**CsGeCl3 (R3m): finding the share of Cl replaced by Br that gives a chosen density**

Which share of Cl replaced by Br brings the density of CsGeCl3 (R3m) to 4.078 g/cm³, within 0.040 g/cm³? Calculations with r2SCAN, carried out in GPAW, settle this. The available runs are limited to 0, 33.3, 66.7 and 100 %.

At 0 %, the calculation yields 3.272 g/cm³. With the first run at the edge of the range and its value too low, one side of the range is closed. The next run is at 66.7 %. Its value is 3.824 g/cm³. A linear estimate from the last two runs puts the target near 97 %. We run at 100 %, the closest available setting, and obtain 4.071 g/cm³. The result falls within the tolerance around the target. The search is complete after three runs.